## Finding a crystal with a set maximum zone-centre phonon frequency without LO shift among crystals of space group P6_3/mmc

Question: which of 13 crystals of space group P6_3/mmc reaches a maximum zone-centre phonon frequency without LO shift of 448.0 cm⁻¹, within 30.0 cm⁻¹? I compute candidates one by one using PBEsol in VASP.

Earlier calculations supply the following bulk moduli for the candidates.

```
candidate,bulk modulus (GPa)
KNa2,6.0
Rb3Sb,11.1
SrAl2P2,68.0
AlW2N,271.7
Zn4Ga2O7,164.6
Zr2HfC,130.4
Zr2GaC,137.6
BaO,62.8
BaLiBi,29.8
LiAuSn,70.9
TaC,269.9
LiO,78.6
SrHCl,38.4
```

I rely on a trend from earlier results for crystals of space group P6_3/mmc: those whose bulk modulus is higher mostly have a maximum zone-centre phonon frequency without LO shift that is higher.

1. I start with BaO, which gives 253.1 cm⁻¹.
2. That is too low, so I turn to a crystal with a higher bulk modulus: Zr2HfC, at 130.4 GPa. It gives 558.0 cm⁻¹.
3. From a straight line through the two latest results, the target lies near a bulk modulus of 106.0 GPa. LiO, with 78.6 GPa, is closest and gives 828.8 cm⁻¹.
4. LiO moved the result further from the target, so the bulk modulus alone is not a reliable guide. Since the value is too high, the next crystal needs a lower bulk modulus. SrAl2P2 has a bulk modulus of 68.0 GPa. Its calculated value is 431.8 cm⁻¹.

This crystal fits the requirement. Search complete.